# Setting the longitudinal speed of sound of AlN (wurtzite) through the share of Al replaced by B

The longitudinal speed of sound of AlN (wurtzite) is to be brought to 10.8 km/s, within 0.1 km/s. The required share of Al replaced by B is found by runs with PBEsol, done in VASP. No settings other than 0, 16.7, 66.7, 83.3 and 100 % can be used for the runs.

The search is started at 0 %. The result is 10.5 km/s.

Too low a value was returned by the first run. That run had been made at an extreme setting. For this reason the remaining candidates all lie on one side, and 66.7 % is taken next. The result is 13.1 km/s.

Since the target falls between the results at 0 % and 66.7 %, 16.7 % is used next. This gives 11.0 km/s.

Between 0 % and 16.7 %, no further settings are available. The target of 10.8 km/s falls between their results, but neither is within the tolerance. The closer value, 11.0 km/s, is given by 16.7 %. By a straight line between the two results, the target would be reached at about 10 %.